# Tuning the c-axis Drude plasma energy of NiSb (NiAs type) by strain along [0001] under uniaxial stress

We determine the strain along [0001] under uniaxial stress for which the c-axis Drude plasma energy of NiSb (NiAs type) comes to 6.11 eV, within 0.02 eV, by a sequence of calculations with PBEsol in the unnamed code. At settings other than -3, -1.5, 0, +1.5 and +3 %, no runs could be done.

The first run, at 0 %, gives 6.03 eV.

The result falls short of the target, and one run alone does not show which way the setting should change. A second run at −3 % gives 5.79 eV.

A straight line through the last two runs reaches the target at about +1.0 %. The nearest available setting is +1.5 %, which gives 6.10 eV.

The result therefore agrees with the target of 6.11 eV within the tolerance, and no further run is needed.

For reference, the complete sequence of runs is given below.

```
strain (%)  c-axis Drude plasma energy (eV)
0                                      6.03
−3                                     5.79
1.5                                    6.10
```